The question is which pressure brings the volume per atom of AlGaIn2O6 (P-6m2) to 11.149 Å³, within 0.020 Å³. It is answered with r2SCAN in the unnamed code. Values are available at 0, 2, 4 and 8 GPa. Other settings have no entries.

At 0 GPa, the first run gives 11.190 Å³. So far the result is too high. We know that pressure lowers the volume per atom. This points to 4 GPa, which gives 10.980 Å³. Since the target lies between the runs at 0 GPa and 4 GPa, we try 2 GPa. The result is 11.083 Å³. The results for 0 GPa and 2 GPa lie on either side of 11.149 Å³. No setting lies between them. Neither result is within the tolerance. The best one is 0 GPa, which gives 11.190 Å³. A straight line gives about 0.8 GPa for the target.

All runs from this search are listed below in the order they were made.

| pressure (GPa) | volume per atom (Å³) |
|---|---|
| 0 | 11.190 |
| 4 | 10.980 |
| 2 | 11.083 |